## Selection of a crystal by substitution energy from point defects in crystals that contain aluminium

This search runs through 12 point defects in crystals that contain aluminium one at a time, calculating the substitution energy with PBEsol in VASP, until one gives 1.08 eV within 0.20 eV. Known values of the distance to the site's neighbours, from previous calculations, for all candidates:

```
candidate   crystal structure                                                             defect  mean distance to neighbours (Å)
YAl2Ge2                 P-3m1                                         As-doped, cell of 30 atoms                             2.57
La3Al11                  Immm                                         Ge-doped, cell of 28 atoms                             3.08
CaLaAlO4                 I4mm                                         Ge-doped, cell of 35 atoms                             1.86
AlB2Sb2As                P3m1                                         Bi-doped, cell of 24 atoms                             2.37
Y2AlGaO6                   R3                                         In-doped, cell of 40 atoms                             2.23
Al4Sb3P                  Pmm2  Ge-doped, +2% biaxial strain in the (001) plane, cell of 32 atoms                             2.50
LaAl2Ge2                P-3m1                                         Zn-doped, cell of 30 atoms                             2.56
Al2B3P5                    Cm                                         Ge-doped, cell of 30 atoms                             2.32
BaSrAl8                  C2/m                                         In-doped, cell of 30 atoms                             2.77
Al2CdSe4             I4_1/amd                                         Hg-doped, cell of 28 atoms                             2.61
InAlN2                    R3m                                         Zn-doped, cell of 28 atoms                             2.01
Sc2Al3InN6               P31m                                          O-doped, cell of 36 atoms                             2.10
```

The choice of the next candidate follows a trend from earlier results for point defects in crystals that contain aluminium: where the distance to the site's neighbours is larger, the substitution energy is mostly lower.

The calculation for Zn-doped LaAl2Ge2 comes first and yields -0.03 eV.

Since the value is below the target, the search moves to a smaller distance to the site's neighbours. Bi-doped AlB2Sb2As, at 2.37 Å, yields 0.78 eV.

A straight line through the two latest results gives a distance to the site's neighbours of about 2.30 Å. Ge-doped Al2B3P5 comes nearest with 2.32 Å, and its result is 0.96 eV.

The search ends with this crystal.